Matching a wanted elastic constant C44 within crystals of space group P-6

There are 11 candidates, all crystals of space group P-6. The goal is an elastic constant C44 of 132 GPa, with a tolerance of 4 GPa. Calculations use PET-OMat-S in UPET 0.3.1, one crystal at a time.

The formation energy of every candidate is known from earlier calculations. It is listed below.

| candidate | formation energy (eV/atom) |
|---|---|
| Ca3Ag3Sb2P | −0.703 |
| V3Al3N8 | −0.911 |
| Mn3Co3AsP2 | −0.518 |
| Hf3Co3Si2Ge | −0.738 |
| NbMoN2 | −0.697 |
| ZrVRuN3 | −0.411 |
| Si3Ge3P8 | 0.160 |
| Ta2Nb2CrWN6 | −0.769 |
| Ta2NbV3N6 | −1.082 |
| Mg5Co9P7 | −0.581 |
| HfVN2 | −1.235 |

The choice is guided by earlier results for crystals of space group P-6. There, a higher formation energy usually means a lower elastic constant C44.

First up: Hf3Co3Si2Ge, with a calculated elastic constant C44 of 121 GPa. The result is too low. Next is Ta2Nb2CrWN6, with a lower formation energy (−0.769 eV/atom). It gives 134 GPa. This is the crystal sought. The search ends after two runs.